## Finding the biaxial strain in the (10-10) plane that gives WMoN2 (P3m1) a desired strain normal to the plane

We next determine the biaxial strain in the (10-10) plane that gives WMoN2 (P3m1) a strain normal to the plane of 2.4 %, within 0.4 %, through a series of PBE calculations in Quantum ESPRESSO. Runs are available at -3, -1.5, +1.5 and +3 % and at no other settings.

A first run at +3 % returns −3.3 %. The value so far is too low. Since a crystal that is stretched in a plane usually gets thinner across it, the next run moved to −1.5 %, which gave 2.2 %. The result falls within the tolerance, so this setting is the one we keep.